For HgTe (zinc blende), we vary the thickness of a film with (100) faces and calculate the band gap with PBEsol in Quantum ESPRESSO 7.5 until it meets 1.27 eV, within 0.05 eV. Only the settings 4.6, 6.9, 9.2 and 11.5 Å are available for runs.

A first run at 6.9 Å returns 0.73 eV. Too low, and with only one run the right direction is unclear, so we probe 4.6 Å, which returns 1.28 eV. This lies within the tolerance of the target, so the search ends here.